# Identification of a crystal with a target density among crystals that contain germanium

Which of the 11 crystals that contain germanium has a density of 3.132 g/cm³? A result within 0.200 g/cm³ is accepted, and the density is obtained for each candidate separately from PBE calculations in VASP.

The search is guided by the mean atomic mass, which is known for each candidate and given in the table below.

```
candidate,structure,mean atomic mass (u)
GeI,P4/mmm,99.77
GeSn3Se,Pm-3m,101.55
Tb2GeO,R-3m,101.62
Ca2Ge3,I4_132,59.61
Si5Ge2,R32,40.81
Mg2GeN3,P-3m1,27.21
GeSn3Te4,R3m,117.39
HfGe3,Pmm2,99.09
Ge3Sn2,P6_3/mmc,91.06
Li4TmGe,I4/mmm,44.89
VGe3,Fm-3m,67.21
```

The selection is guided by earlier results for crystals that contain germanium, in which a higher mean atomic mass mostly accompanies a higher density. The search is begun with Li4TmGe, for which 2.818 g/cm³ is obtained. Since the result falls short of the target, the next candidate should have a higher mean atomic mass. Ca2Ge3 is chosen (59.61 u), and 3.052 g/cm³ is obtained. This result is within the tolerance of the target, so the search among the crystals is complete.